**Crystals that contain oxygen: looking for a chosen bulk modulus**

This search covers 10 crystals that contain oxygen. The goal is a bulk modulus of 81.49 GPa within 4.00 GPa, and we calculate candidates one at a time using SevenNet-l3i5 in SevenNet 0.13.0. Earlier calculations give the formation energy of each candidate, listed below.

| candidate | structure | formation energy (eV/atom) |
|---|---|---|
| Sc2TaNbO8 | P1 | -3.06 |
| Ba3Nb2SnO9 | Cmmm | -2.56 |
| Mg2Zn2SiGeO8 | Imm2 | -2.12 |
| LaInCu2O4 | C2/m | -1.70 |
| In2Pb2O5 | Ima2 | -1.27 |
| Cu2SiO4 | I4_1/amd | -1.40 |
| Lu3GaO6 | R-3 | -3.23 |
| Li16Sb2N8O | R-3 | -0.61 |
| Mg2HfTiO6 | P4/mmm | -2.54 |
| MgZn2SnO4 | C2/m | -1.45 |

For crystals that contain oxygen, earlier calculations suggest that the formation energy and the bulk modulus tend to move in opposite directions: a higher formation energy mostly means a lower bulk modulus. That guides which candidate to try.

We start with Sc2TaNbO8, which gives a bulk modulus of 107.25 GPa. Being too high, this points towards a higher formation energy. The candidate Mg2HfTiO6, with a formation energy of -2.54 eV/atom, gives 175.63 GPa. With Mg2HfTiO6, the result went the wrong way despite the rule of thumb. The formation energy is not the whole story, but we continue. Being too high, this points towards a higher formation energy. The candidate Li16Sb2N8O, with a formation energy of -0.61 eV/atom, gives 83.28 GPa. So this is the one, and no further candidates need checking.